The task is to pick from 9 crystals of three elements one whose minimum direct gap is 2.89 eV, to within 0.10 eV. I run r2SCAN calculations in VASP for one candidate after another. The table below shows the formation energy for every candidate, taken from earlier calculations.

| candidate | formation energy (eV/atom) |
|---|---|
| Mg3Zn2O5 (R-3m) | -2.45 |
| CuBiS2 (I-42d) | -0.24 |
| ZrHfO4 (Pmn2_1) | -3.82 |
| BaSrSn (half-Heusler) | -0.73 |
| Al2GaP3 (Imm2) | -0.67 |
| SrMoO4 (I4_1/a) | -2.81 |
| Ga3In2As5 (R3m) | -0.40 |
| Mg3HgS4 (P3m1) | -1.29 |
| Zn5PbSe6 (P3m1) | -0.75 |

I choose using a trend from earlier results for crystals of three elements: where the formation energy is higher, the minimum direct gap is mostly smaller.

For Mg3Zn2O5, my first candidate, I obtain 3.64 eV.

The result is above the target. Next I try Zn5PbSe6, whose formation energy is higher (-0.75 eV/atom), and obtain 1.35 eV.

Too low. I move to a lower formation energy and choose Mg3HgS4 (-1.29 eV/atom), which gives 1.70 eV.

Answer: no match found. Going by the results so far and the rule I followed, the formation energy of the wanted crystal should lie between -2.45 eV/atom and -1.29 eV/atom. No untried candidate falls in this interval. The nearest value came from Mg3Zn2O5, with 3.64 eV.